## A crystal with the wanted surface energy among films with (11-20) faces

Using LAMMPS 22 Jul 2025 with EAM, I went through 12 films with (11-20) faces one at a time to find one with a surface energy of 1.89 J/m², within 0.05 J/m².

The table lists the mean nearest-neighbour distance of each candidate, known from previous calculations.

| candidate | crystal structure | film | mean nearest-neighbour distance (Å) |
|---|---|---|---|
| Ni(11-20) | hcp | 5.0 Å | 2.459 |
| FeNi(11-20) | R-3m | 3.7 Å | 2.435 |
| CoNiPt(11-20) | P3m1 | 5.3 Å | 2.489 |
| TaWMo(11-20) | P3m1 | 11.3 Å | 2.733 |
| CoCu2(11-20) | CdI2 type | 5.0 Å | 2.466 |
| Al7Ni(11-20) | P-6m2 | 5.7 Å | 2.651 |
| AgAu(11-20) | WC type | 4.4 Å | 2.704 |
| NiPd(11-20) | R-3m | 9.4 Å | 2.557 |
| Al3Co(11-20) | R-3m | 8.4 Å | 2.493 |
| FeCo2Ni4(11-20) | R-3m | 4.9 Å | 2.464 |
| Mg(11-20) | R-3m | 9.6 Å | 3.124 |
| Al6Ag(11-20) | R-3 | 3.8 Å | 2.701 |

For films with (11-20) faces, previous results show the surface energy is mostly lower where the mean nearest-neighbour distance is larger. We use this to pick the next candidate. First candidate: AgAu(11-20). Its surface energy comes out at 1.16 J/m². The result is below the target, so the next candidate should have a smaller mean nearest-neighbour distance. Ni(11-20) has 2.459 Å and comes out at 2.03 J/m². The last two results, joined by a straight line, point to a mean nearest-neighbour distance of about 2.498 Å. Among the candidates left, Al3Co(11-20) is nearest, with 2.493 Å, and gives 1.82 J/m². Too low. Going to a smaller mean nearest-neighbour distance, I picked CoCu2(11-20) (2.466 Å), which gives 1.89 J/m². That matches the target of 1.89 J/m², and the search is done after four runs.